Among 10 films with (110) faces that contain selenium, the search looks for one with an ionisation energy of 4.783 eV (within 0.050 eV). Each candidate is calculated separately with r2SCAN in GPAW. Earlier calculations give the mean nearest-neighbour distance for every candidate, as shown in the following table.

```
candidate     crystal structure    film  mean nearest-neighbour distance (Å)
GeSnSe2(110)             Cmc2_1   8.3 Å                               2.6031
Ga2SeS(110)              Pmn2_1  10.4 Å                               2.3371
Li2Se(110)         antifluorite   4.3 Å                               2.5075
HgSe(110)           zinc blende   4.3 Å                               2.5947
LiGaSe2(110)              I-42d  10.4 Å                               2.4055
TlCuSe2(110)              I-42d   6.2 Å                               2.4137
InCuSe2(110)              I-42d   8.2 Å                               2.4202
SnSe(110)             rock salt   8.4 Å                               2.7634
SrMgSe2(110)             P4/mmm  11.8 Å                               2.8062
CaSe(110)             rock salt  10.4 Å                               2.9010
```

Among films with (110) faces that contain selenium, earlier results suggest that the ionisation energy mostly falls as the mean nearest-neighbour distance rises. The search uses this to choose the next candidate.

The first candidate is TlCuSe2(110), and its ionisation energy comes out as 5.088 eV.

To bring the result down, the search picks a crystal with a larger mean nearest-neighbour distance: Li2Se(110) (2.5075 Å). It gives 5.389 eV.

The result for Li2Se(110) moved away from the target, against the rule of thumb. So the mean nearest-neighbour distance is not all that counts, and the search continues. To bring the result down, the search picks a crystal with a larger mean nearest-neighbour distance: SrMgSe2(110) (2.8062 Å). It gives 4.723 eV.

Drawing a straight line through the last two points gives a mean nearest-neighbour distance of roughly 2.7793 Å for the target, and the nearest remaining candidate, SnSe(110) (2.7634 Å), yields 4.666 eV.

With SnSe(110), the result went the wrong way. This shows that the mean nearest-neighbour distance is not the only factor, and the search continues from here. To bring the result up, the search picks a crystal with a smaller mean nearest-neighbour distance: GeSnSe2(110) (2.6031 Å). It gives 4.785 eV.

This is the crystal that was looked for, found after five runs.